Selecting from crystals with the zinc-blende structure by their maximum zone-centre phonon frequencies without LO shift

Calculations with PBEsol, carried out in GPAW for one candidate after another, are used to find which of 10 crystals with the zinc-blende structure has a maximum zone-centre phonon frequency without LO shift of 451.7 cm⁻¹ within 10.0 cm⁻¹.

Each candidate has a bulk modulus known from earlier calculations. These values appear in the following table.

\begin{tabular}{lr}
\hline
candidate & bulk modulus (GPa) \\
\hline
AlN & 202.1 \\
InN & 137.4 \\
MgTe & 36.5 \\
CuCl & 62.8 \\
GeSn & 53.2 \\
BeTe & 60.5 \\
CuBr & 54.2 \\
CdO & 107.1 \\
AlAs & 72.3 \\
AlSb & 54.3 \\
\hline
\end{tabular}

Within crystals with the zinc-blende structure, earlier results show the maximum zone-centre phonon frequency without LO shift mostly rising as the bulk modulus does, so that a higher bulk modulus points to a higher maximum zone-centre phonon frequency without LO shift. This guides the selection. For MgTe, the first candidate, the calculation gives 239.2 cm⁻¹. This is too low, so a crystal with a higher bulk modulus comes next: CdO, with 107.1 GPa. It gives 334.7 cm⁻¹. A straight line through the last two results puts the target at a bulk modulus of about 193.6 GPa. Of the crystals left, AlN comes nearest, at 202.1 GPa, and gives 652.0 cm⁻¹. The linear estimate from the last two results is a bulk modulus of about 142.1 GPa. Closest to this among those left is InN at 137.4 GPa, giving 455.9 cm⁻¹. That matches the target of 451.7 cm⁻¹ within the tolerance, so this is the crystal that was looked for.